# Selecting from crystals of space group P3m1 by volume per atom

Calculations with LDA in VASP are used to find which of 11 crystals of space group P3m1 has a volume per atom of 18.60 Å³ to within 0.50 Å³, treating one candidate at a time.

Values of mean atomic mass, already available for each candidate, are as follows.

| candidate | mean atomic mass (u) |
|---|---|
| Ti3Nb3C4 | 47 |
| NbWSe2S2 | 83 |
| Ga2TeSe | 87 |
| Al3Ga5Sb3As5 | 73 |
| TiAl2Mo3C2 | 52 |
| GaIn2Sb2As | 103 |
| SiSnAs2 | 74 |
| Mo2TeS3 | 69 |
| ZnGaNiBi | 101 |
| HfCdN2 | 80 |
| SiGe2Sn | 73 |

Among crystals of space group P3m1, earlier results indicate that a higher mean atomic mass mostly goes with a larger volume per atom. The search uses this as a guide.

Beginning with Ti3Nb3C4, the calculation yields a volume per atom of 12.26 Å³. To bring the result up, a candidate with a higher mean atomic mass is needed. The next calculation is for Mo2TeS3, with a mean atomic mass of 69 u, and gives 18.56 Å³. The result matches the target of 18.60 Å³ within the tolerance, so this crystal is the one sought, found after two runs.